## Search among crystals of space group R3m that contain tellurium for a wanted mean nearest-neighbour distance

Aim: among 12 crystals of space group R3m that contain tellurium, find one with a mean nearest-neighbour distance of 2.83 Å, within 0.02 Å. Candidates are calculated one by one with vdW-DF-cx in SIESTA.

Listed below, the mean atomic mass of every candidate, known beforehand.

| candidate | mean atomic mass (u) |
|---|---|
| Sc3SbTe6 | 102.22 |
| MgZnTe2 | 86.22 |
| InTe | 121.21 |
| MgHgTeSe | 107.87 |
| Ga3SbTe6 | 109.65 |
| GeSb2Te2Se2 | 104.18 |
| GeSb2Te3Se | 111.13 |
| Ga2Ge3Te6 | 102.09 |
| CuGeAsTe | 84.67 |
| Sc2SnTe4 | 102.72 |
| Mg2Cd3Te4Se | 97.52 |
| Be3CdTe2S2 | 57.35 |

Among crystals of space group R3m that contain tellurium, those with a higher mean atomic mass have mostly had a larger mean nearest-neighbour distance in earlier results. The choice follows this trend.

1. The first candidate, GeSb2Te2Se2, gives 2.89 Å.
2. A lower mean atomic mass should lower the result. Candidate Mg2Cd3Te4Se (97.52 u) gives 2.74 Å.
3. A linear estimate through the last two points gives a mean atomic mass of about 101.52 u. Candidate Ga2Ge3Te6 (102.09 u) is nearest and gives 2.83 Å.

This crystal is the one sought. Search complete.